The question is which of 11 crystals that contain strontium reaches an electronic permittivity of 3.85, to within 0.09. Each candidate is calculated separately with PBEsol, using the unnamed code.

Each candidate's band gap is known from earlier calculations. The values are:

| candidate | structure | band gap (eV) |
|---|---|---|
| Cs3Sr2PbCl9 | P-3m1 | 4.33 |
| SrAl2Ge2O8 | P-3 | 3.79 |
| Sr2NbGaO6 | Fm-3m | 3.38 |
| SrCaO2 | P-3m1 | 3.01 |
| SrBiIO2 | Cmcm | 2.78 |
| SrCl2 | rutile | 5.25 |
| SrBiAsO6 | P312 | 1.71 |
| SrSiO3 | cubic perovskite | 2.97 |
| BaSr3CaO5 | Cm | 2.50 |
| Sr2ZrTiO6 | I4/m | 2.71 |
| BaSrCa2Nb2O9 | P-3m1 | 3.14 |

For crystals that contain strontium, earlier results give a useful rule: when the band gap is larger, the electronic permittivity is mostly lower. The choice below follows this rule.

Starting with SrAl2Ge2O8, we obtain 2.82. This is too low, so the next candidate should have a smaller band gap. We take Sr2ZrTiO6, whose band gap is 2.71 eV. It gives 5.37. Linear estimate from the last two results: band gap about 3.35 eV. The nearest remaining candidate, Sr2NbGaO6 at 3.38 eV, gives 4.79. The search ends here without a match. From the results so far and the rule that guided the search, the wanted crystal should have a band gap between 3.38 eV and 3.79 eV. None of the untried candidates falls in that range. The closest result was that of Sr2NbGaO6, at 4.79.